Search over the strain along [0001] under uniaxial stress for WMoN2 (P-3m1), target mean nearest-neighbour distance 2.189 Å, tolerance 0.002 Å. Method PBE, program VASP. Available settings for the runs: -1.5, 0, +1.5 and +3 %. No other values can be run.

Run 1, at −1.5 %, gives 2.177 Å. The value is too low. Stretching a crystal usually moves its atoms apart, so the search moves to +1.5 %, which gives 2.195 Å. A straight line through the last two runs reaches the target at about +0.5 %. Nearest available setting 0 %: 2.186 Å. Search ended without a match. The results for 0 % and +1.5 %, which are neighbouring settings, lie on either side of 2.189 Å, both outside tolerance. 0 % is closest at 2.186 Å. Interpolated setting for the target: about +0.5 %.

Each of the runs above appears in the following table, earliest first.

| strain (%) | mean nearest-neighbour distance (Å) |
|---|---|
| −1.5 | 2.177 |
| 1.5 | 2.195 |
| 0 | 2.186 |